The question addressed is at which biaxial strain in the (010) plane the density of MnGaFeAs (P2_1) comes to 8.477 g/cm³, within 0.010 g/cm³. It is answered with LDA calculations in CP2K 2026.2. Runs are possible only at the following settings: 0, +0.75, +1.5 and +2.25 %.

At 0 %, a value of 8.632 g/cm³ is obtained in the first run.

Because stretching a crystal usually lowers its density, and the value so far is too high, the search was moved to +1.5 %. A value of 8.477 g/cm³ was found. This is within the tolerance, and the search ends after two runs.